This part looks for a crystal among 12 crystals that contain selenium whose effective electron mass is 0.695 mₑ, with a tolerance of 0.020 mₑ. Candidates are calculated one after the other with AM05, using SIESTA. Before these calculations, the crystal structures were relaxed with PBEsol, which is another method. For each candidate, the band gap has been calculated before, and the values are given in the table below.

```json
[
  {"candidate": "Mg4TeSe2S", "structure": "P3m1", "band gap (eV)": 1.560},
  {"candidate": "In2SeS2", "structure": "Cc", "band gap (eV)": 1.543},
  {"candidate": "Zn4TeSe2S", "structure": "P3m1", "band gap (eV)": 0.491},
  {"candidate": "In2Se2S", "structure": "P1", "band gap (eV)": 1.214},
  {"candidate": "BaNa3LuSe4", "structure": "P-43m", "band gap (eV)": 2.519},
  {"candidate": "La2SeO6", "structure": "C2/c", "band gap (eV)": 3.333},
  {"candidate": "Zn5Te2Se2S", "structure": "R3m", "band gap (eV)": 0.615},
  {"candidate": "Mg5Se2S3", "structure": "Cm", "band gap (eV)": 2.936},
  {"candidate": "Zn2SeS", "structure": "P3m1", "band gap (eV)": 1.750},
  {"candidate": "La4SeSO12", "structure": "C2", "band gap (eV)": 3.761},
  {"candidate": "In4Se5S", "structure": "P1", "band gap (eV)": 1.081},
  {"candidate": "Mg3Cd3Se2S4", "structure": "Cm", "band gap (eV)": 0.586}
]
```

The choice of candidates was guided by a trend seen in earlier results for crystals that contain selenium: those with a larger band gap mostly have a larger effective electron mass.

The first candidate is Zn5Te2Se2S, and its effective electron mass comes out as 0.110 mₑ. The result lies below the target, so BaNa3LuSe4 is tried next, as its band gap is larger (2.519 eV). It gives 0.327 mₑ. The value is too low. The next choice is therefore La4SeSO12, which has a larger band gap of 3.761 eV, and its result is 1.281 mₑ. A linear estimate points to a band gap of about 2.998 eV. Among the remaining crystals, Mg5Se2S3 is closest (2.936 eV). For it, 0.225 mₑ is found. The last two results give a straight line. The target lies at a band gap of about 3.303 eV. Of the candidates left, La2SeO6 is closest (3.333 eV). It gives 0.707 mₑ. The result is within the tolerance, which means this crystal is the answer, found after five runs.